I looked for the share of Zn replaced by Cu that brings the Young's modulus of ZnO (rock salt) to 186.4 GPa, within 4.0 GPa, using PBEsol in VASP and trying one setting after another. Bear in mind that the calculations can be set up at 0, 25, 50, 75 and 100 % and at no other settings.

The first run, at 25 %, gave 172.8 GPa.

The value was too low. A single run says nothing about the direction, so the second run went to 0 %, where the result was 185.2 GPa.

Since this lies within the tolerance, the search was complete after two runs.